### Finding among crystals of space group Cm a crystal with a target minimum optical phonon frequency

The exercise asked which of 16 crystals of space group Cm had a minimum optical phonon frequency of 109.12 cm⁻¹, within 4.00 cm⁻¹. The minimum optical phonon frequency was calculated with PET-OMAD-S in UPET 0.3.1, one candidate at a time. The table below lists the bulk modulus of each candidate, taken from earlier calculations.

```
candidate,bulk modulus (GPa)
Mg6Cd2SeS7,54.8
Zr2WMoN4,282.2
Zn4TeSe3,58.0
Mg4Te3S,37.9
TaNbN,248.4
Y2Al3SiSn,76.3
Al4SbAs2P,65.2
Al5AsP4,79.5
Al6As2PN3,111.2
Al2GaAs2P,71.0
Be3Cd5Te8,44.7
Nb3V3CN5,306.4
Y2AlGa3N6,151.6
TaW3CN3,278.5
PtW2Si3,225.0
Cu5AuSn4Bi2,82.7
```

Earlier data on crystals of space group Cm showed a higher bulk modulus mostly paired with a higher minimum optical phonon frequency. The next candidate was chosen with this in mind.

We began with Al4SbAs2P and obtained 60.02 cm⁻¹. The last value fell short of the target, so PtW2Si3, with its higher bulk modulus of 225.0 GPa, was calculated next, giving 94.16 cm⁻¹. According to a straight line through the two latest points, the target corresponded to a bulk modulus near 295.0 GPa. We chose Nb3V3CN5, whose bulk modulus of 306.4 GPa came closest, and obtained 180.90 cm⁻¹. The linear estimate from the last two runs was a bulk modulus of about 239.0 GPa. Among the crystals left, TaNbN, at 248.4 GPa, was nearest, and its calculation gave 109.19 cm⁻¹. The result was within the tolerance of the target, which identified this crystal as the one sought.